Among 13 crystals of space group P3m1, we search for one with a longitudinal speed of sound of 5.871 km/s, within 0.200 km/s. Candidates are calculated one at a time with PET-OMAD-S in UPET 0.3.1.

From earlier calculations, the candidates have the following volumes per atom.

| candidate | volume per atom (Å³) |
|---|---|
| TaWMoAs3 | 16.2 |
| Al3Cu3Ir2 | 14.1 |
| Ga3InB2As6 | 20.4 |
| SiGe | 21.3 |
| Cd2TeS | 29.3 |
| B8P7N | 10.8 |
| Al2AsP | 21.6 |
| Al6Sb2AsP3 | 23.5 |
| In2BSb2P | 25.5 |
| ScAl2InN4 | 12.6 |
| Al2InBiAs2 | 27.0 |
| HfMoSi | 17.4 |
| Zn3Hg3TeS5 | 23.5 |

For crystals of space group P3m1, earlier results show that a larger volume per atom mostly goes with a lower longitudinal speed of sound, and the choice of candidates follows this.

The search begins with In2BSb2P, at 4.065 km/s. The result is too low. Next is SiGe, whose volume per atom is smaller (21.3 Å³), giving 5.893 km/s. The result is within tolerance, and the search ends with this crystal after two runs.